The question here is which share of Si replaced by Ge gives Si (diamond) a mean nearest-neighbour distance of 2.35 Å, within 0.01 Å. I calculated it with r2SCAN+rVV10 in VASP 6.6.1. Runs are possible at 0, 25, 50, 75 and 100 % and at no other settings.

I began with 25 % and got 2.37 Å.
The value is above the target. To see which direction lowers it, I ran 50 % next and got 2.40 Å.
The linear estimate from the last two points is about 8 %. I ran the closest available setting, 0 %, and got 2.35 Å.
That is close enough to 2.35 Å, so I ended the search here.